Among 12 sheets that contain aluminium, I looked for one with a minimum direct gap of 3.80 eV (within 0.20 eV), calculating the candidates one after another with PBE+D3(BJ) in VASP. Here are the values of mean nearest-neighbour distance for the candidates, all from earlier calculations:

| candidate | form | mean nearest-neighbour distance (Å) |
|---|---|---|
| AlClO | 2 layers | 2.01 |
| AlGaIn2Se6 | single layer | 2.50 |
| NbAlAs2Br2 | 2 layers | 2.53 |
| Al2GaInSe6 | 2 layers | 2.44 |
| NbAlBr2N2 | 2 layers | 2.19 |
| AlInCdS4 | 2 layers | 2.38 |
| AlGaCl6 | 2 layers | 2.34 |
| AlCl3 | 3 layers | 2.33 |
| ScAlO3 | single layer | 1.85 |
| Al2SbAs | single layer | 2.60 |
| AlGaO3 | single layer | 1.83 |
| Al2TeSe | single layer | 2.55 |

Earlier results for sheets that contain aluminium show that those with a larger mean nearest-neighbour distance mostly have a smaller minimum direct gap, which helps guide the choice of the next candidate.

AlClO was calculated first and gives a minimum direct gap of 6.06 eV. The result is too high, so a crystal whose mean nearest-neighbour distance is larger comes next. That is AlCl3 (2.33 Å), which gives 5.32 eV. Being too high, this calls for a candidate with a mean nearest-neighbour distance that is larger. Al2TeSe, at 2.55 Å, gives 1.92 eV. Following a linear estimate based on the last two results, a mean nearest-neighbour distance near 2.43 Å should hit the target. Among the candidates left, Al2GaInSe6 (2.44 Å) is nearest and gives 0.56 eV. This is a step away from the target for Al2GaInSe6, which the rule of thumb did not predict, so the mean nearest-neighbour distance is not the whole story. The search continues with the remaining candidates. As the result lies below the target, the search continues with AlGaCl6, where the mean nearest-neighbour distance is smaller at 2.34 Å, and obtains 3.93 eV. This crystal fits the requirement, so no further candidates need to be checked.